The question is which pressure gives Cu2AsCl (P3m1) a volume per atom of 16.18 Å³, allowing a deviation of 0.05 Å³. I answer it with VASP, at the r2SCAN level. The available settings are limited to 0, 1.5, 3 and 4.5 GPa. No other settings can be run.

The first run, at 0 GPa, gives 17.10 Å³. The value so far is too high. Since pressure lowers the volume per atom, I move to 3 GPa, which gives 16.44 Å³. The linear estimate through the last two points is 4.2 GPa. Taking the nearest available setting, 4.5 GPa, I obtain 16.16 Å³. With this value inside the tolerance, the search is complete after three runs.